## Finding the share of Al replaced by In that gives GaAlSb2 (P3m1) a chosen mean nearest-neighbour distance

The target is a mean nearest-neighbour distance of 2.702 Å for GaAlSb2 (P3m1), within 0.003 Å. The setting to vary is the share of Al replaced by In. Each run uses PBE in VASP 6.6.1. The available settings are 0, 25, 50, 75 and 100 %. No others can be used.

The first run is at 75 %. It gives 2.725 Å. Too high. A single run cannot show the direction. The next run is at 50 %. It yields 2.712 Å. The linear estimate from the last two runs is about 31 %. We run the nearest setting, 25 %. The result is 2.704 Å. 2.704 Å is close enough to 2.702 Å. The search ends at 25 %, after three runs.